How to screen single layers that contain tellurium for a target electron affinity

Using vdW-DF-C09 in SIESTA 5.4.2, we will calculate the electron affinity of 8 single layers that contain tellurium one by one until we find one at 3.46 eV, allowing a deviation of 0.02 eV.

Earlier calculations give the band gap of each candidate, listed in the table below.

| candidate | band gap (eV) |
|---|---|
| SrBi2Te4 | 1.278 |
| Bi2Te3 | 1.071 |
| SnBi2Te4 | 0.874 |
| GeTe | 0.793 |
| GeBi2Te4 | 1.069 |
| BiSbTe3 | 0.923 |
| PbBi2Te4 | 1.128 |
| MoTe2 | 1.125 |

Since earlier results for single layers that contain tellurium show that a larger band gap mostly comes with a larger electron affinity, the band gap gives us a hint about where to look.

To start, we calculate MoTe2 and obtain 3.88 eV. The value lies above the target. A crystal with a smaller band gap is therefore next: BiSbTe3, whose band gap is 0.923 eV. It gives 4.29 eV. This time the rule of thumb did not hold: BiSbTe3 took us further from the target. Clearly the band gap is not the only factor, so we go on. Because the result is too high, we choose GeTe, whose band gap of 0.793 eV is smaller. Its result is 3.45 eV. Here we have found the crystal we wanted, after three runs.